# Finding a crystal of the desired density of states near the Fermi level among crystals that contain rhodium

In this section, 10 crystals that contain rhodium were searched for one with a density of states near the Fermi level of 1.254 states/eV per atom to within 0.020 states/eV per atom. The runs were made one after another with LDA in Quantum ESPRESSO. Relaxation of the crystal structures had been carried out earlier, with PBEsol.

Before the search, the mean atomic mass of every candidate was available. These values are listed in the table that follows.

```
candidate   structure  mean atomic mass (u)
CoRhRu2          Pmm2                  91.0
NbCo2Rh        P4/mmm                  78.4
RhPb        CsCl type                 155.1
PtRhMo2          Pmm2                 122.5
TiNbAl2Rh4       Pmm2                  75.8
PtRhMo6          Pm-3                 109.2
Cu2PtRh        I4/mmm                 106.3
AlFePdRh         Pmmm                  73.0
Al4CuRh        P4/mmm                  45.7
Co6RhRu          Pmm2                  69.7
```

Previous results had indicated that, among crystals that contain rhodium, a higher mean atomic mass usually meant a higher density of states near the Fermi level, and candidates were chosen with this in view.

The search began with AlFePdRh, which gave 0.967 states/eV per atom. The value lay below the target. The next candidate therefore had a higher mean atomic mass: Cu2PtRh, with 106.3 u, which gave 1.505 states/eV per atom. A straight line through the last two results put the target at a mean atomic mass of about 90.8 u. Of the candidates left, CoRhRu2 came nearest, at 91.0 u, and it gave 1.180 states/eV per atom. After three runs, the search was brought to a close with no crystal found. The results gathered up to that point, read according to the guiding rule, placed the mean atomic mass of the sought crystal between 91.0 u and 106.3 u. No remaining candidate had a value in that interval, and the closest result had been 1.180 states/eV per atom for CoRhRu2.